### Screening crystals that contain oxygen for a target Debye temperature

Which of 16 crystals that contain oxygen has a Debye temperature of 467.16 K, to within 20.00 K? To answer this, the Debye temperature is calculated candidate by candidate with PBE, using the unnamed plane-wave code. The table below gives, for each candidate, the volume per atom obtained in earlier calculations.

```
candidate,volume per atom (Å³)
Sr3MgNb2O9 (P-3m1),13.160
SrCaSn2O6 (P4/mmm),13.628
LiCuO2 (C2/m),9.821
CaSn2PbO6 (P4/mmm),13.707
Mg3ZnO4 (P2/m),9.759
CaNbO3 (cubic perovskite),13.007
NaLaSO (P4/nmm),20.162
LaZnSbO (P4/nmm),21.759
ZrHf2SnO8 (Cm),14.397
Sc3InO6 (R3),12.229
ScInSi2O7 (C2),12.108
CaLaFe2O6 (Fm-3m),11.147
ScAlBi2O6 (P-6m2),14.087
ScAlSi2O7 (C2),10.732
LaInCu2O4 (C2/m),16.381
SiGe3O8 (P2/m),9.307
```

Earlier results for crystals that contain oxygen show that those with a larger volume per atom mostly have a lower Debye temperature, and this guides the choice of the next candidate. The search starts with ScAlSi2O7, whose Debye temperature is calculated to be 711.71 K. To bring the value down toward the target, a crystal with a larger volume per atom is chosen next: LaInCu2O4, at 16.381 Å³, which gives 284.88 K. The straight line through the last two results hits the target near 13.969 Å³ in volume per atom. Of the crystals left, ScAlBi2O6 is nearest, with 14.087 Å³. It comes out at 356.83 K. By a straight line through the last two results, the target lies near a volume per atom of 10.569 Å³. CaLaFe2O6 comes closest among the rest (11.147 Å³) and gives 576.09 K. From the last two results on a straight line, the target lies at about 12.608 Å³ in volume per atom. The run on Sc3InO6 (12.229 Å³) gives 573.12 K. Because the last result is too high, we move to CaSn2PbO6, whose volume per atom of 13.707 Å³ is larger. The calculation yields 467.90 K. Since the value falls inside the tolerance, the search ends here with this crystal as the one sought.